This search covers 11 crystals of three elements. The aim is an effective electron mass of 0.24 mₑ, within 0.03 mₑ, calculated with PBE in SIESTA, one crystal after another. Before these calculations, another method, PBEsol, relaxes the crystal structures. The table lists the band gap of every candidate, taken from earlier calculations.

```
candidate  structure  band gap (eV)
Zr3HfS8        P-43m          0.867
Sc2In4O9          Cm          1.865
ZnPdP4            Pc          0.501
ZrHf3Se8       I-42m          0.622
HfSi4C5         P3m1          1.190
KLuS2           R-3m          2.152
Hf3SiO8         C2/m          2.688
Sc2SO2      P6_3/mmc          1.979
MgIn2S4       spinel          1.840
ZrHf3S8        I-42m          0.961
LuNbO4          P2_1          2.619
```

Among crystals of three elements, a larger band gap mostly goes with a larger effective electron mass, according to earlier results. The search uses this to pick candidates.

Starting candidate KLuS2. Result: 0.49 mₑ. Too high. We pick Sc2In4O9 with a smaller band gap of 1.865 eV and obtain 0.26 mₑ. The result meets the target of 0.24 mₑ, so this crystal is the answer.